### Determination of the strain along [110] under uniaxial stress at which PbTiO3 (P4mm) attains a specified volume per atom

Which strain along [110] under uniaxial stress gives PbTiO3 (P4mm) a volume per atom of 14.786 Å³, to a tolerance of 0.007 Å³? Runs with revPBE in Quantum ESPRESSO settle the question. The settings open to calculation are restricted to -1.5, -0.75, 0, +0.75 and +1.5 %.

Starting at 0 %, one obtains 14.716 Å³. It is known that stretching a crystal usually gives it more volume. With the current value too low, the appropriate next setting is therefore +0.75 %, giving 14.751 Å³.

The straight line through the two most recent results meets the target at about +1.50 %. The nearest possible setting is +1.5 %, and it gives 14.785 Å³. The result meets the target within the tolerance, and the search stops here, after three runs.